## Tuning the volume per atom of Na2SO4 (Fddd) by biaxial strain in the (001) plane

For Na2SO4 (Fddd), the biaxial strain in the (001) plane is sought that gives a volume per atom of 13.4 Å³, with a tolerance of 0.1 Å³. All runs use WC in SIESTA. Only the settings 0, +1.5, +3 and +4.5 % are available for the calculations.

Starting at 0 %, the calculation yields 12.8 Å³. At this stage the result is too low, and stretching a crystal usually gives it more volume. Setting +1.5 % is therefore run next. It gives 13.1 Å³.

The last two runs, joined by a straight line, place the target at about +3.0 %. At +3 %, the nearest setting available, the result is 13.4 Å³. The value is within the tolerance, which ends the search after three runs.